The aim is to find the biaxial strain in the (001) plane at which SnPbTeSe (P4/mmm) has a density of 6.776 g/cm³ within 0.040 g/cm³, using SCAN calculations in VASP. Runs are available only at -3, -1.5, 0, +1.5 and +3 %.

Run 1 at -3 %: 7.588 g/cm³. Because stretching a crystal usually lowers its density, a value that is too high calls for a move toward -1.5 %. That run gives 7.371 g/cm³. A straight line through the last two runs reaches the target at about +2.6 %. The nearest available setting, +3 %, gives 6.783 g/cm³. This meets the target of 6.776 g/cm³ within the allowed deviation. No further runs are needed.

The runs described above are summarized below in chronological order.

\begin{tabular}{lr}
\hline
strain (\%) & density (g/cm³) \\
\hline
-3 & 7.588 \\
-1.5 & 7.371 \\
3 & 6.783 \\
\hline
\end{tabular}